# Screening crystals that contain aluminium for a given effective electron mass

The aim is to find which of 12 crystals that contain aluminium has an effective electron mass of 0.28 mₑ, within 0.01 mₑ. The effective electron mass is calculated for one candidate at a time with LDA in CP2K. Before the calculations, the structures were relaxed using PBEsol.

Earlier calculations provide the minimum direct gap for all candidates, as listed below.

```
candidate          minimum direct gap (eV)
YAlGa2N4 (Pm)                        2.085
Al2GaB2N5 (R3m)                      3.654
AlGaBi2O6 (R3)                       2.969
ScAlGa2In2N6 (Cm)                    1.465
Y6AlInN8 (P-42m)                     0.623
Al2GaP3 (P3m1)                       1.910
Al2InAs3 (C222)                      0.974
AlCuO2 (P6_3/mmc)                    2.548
YAlInN3 (Imm2)                       1.359
Al2GaN3 (Cm)                         3.403
Al7GaP8 (R3m)                        2.028
ScAl7N8 (Cm)                         4.063
```

Earlier results for crystals that contain aluminium show that those with a larger minimum direct gap mostly have a larger effective electron mass. This was used to guide the choice. ScAl7N8 is calculated first. Its effective electron mass is 0.34 mₑ. Because the result is too high, Al2GaN3 is calculated next, as its minimum direct gap of 3.403 eV is smaller. It gives 0.28 mₑ. This crystal is therefore the one that was looked for.